**Finding the biaxial strain in the (010) plane that gives AlGa3AsPN2 (Cm) a set volume per atom**

The aim is to find the biaxial strain in the (010) plane that gives AlGa3AsPN2 (Cm) a volume per atom of 15.39 Å³, to within 0.03 Å³. We run calculations with LDA in VASP to find it. Only the following settings are possible for the runs: -1.5, -0.75, 0, +0.75 and +1.5 %.

The first result, at −1.5 %, is 15.04 Å³.

The result was too low, so the setting had to change. From physics, stretching a crystal usually gives it more volume. This points to 0 %, which gave 15.34 Å³.

The last step helped, but it was too small. The next run is at +1.5 %, further on. It gives 15.62 Å³.

Since the target is between the values at 0 % and +1.5 %, we run at +0.75 %. This gives 15.47 Å³.

The search ends without a match. The target is 15.39 Å³. The results for 0 % and +0.75 % lie on either side of it, but neither is close enough. The best is 0 %, which gave 15.34 Å³. Linear interpolation puts the target at about +0.29 %.